This search asks at which strain along [0001] under uniaxial stress Ti2Al3PtRu4 (R3m) reaches a volume per atom of 13.935 Å³, within 0.020 Å³. UPET with PET-OMat-S supplies the values. The available runs use -3, -1.5, 0, +1.5 and +3 %, and nothing lies in between.

The search begins at 0 %, which gives 14.113 Å³. The current result is too high. Since stretching a crystal usually gives it more volume, the next run moves to −3 %, which gives 13.930 Å³. That is close enough to the target of 13.935 Å³, and the search ends here.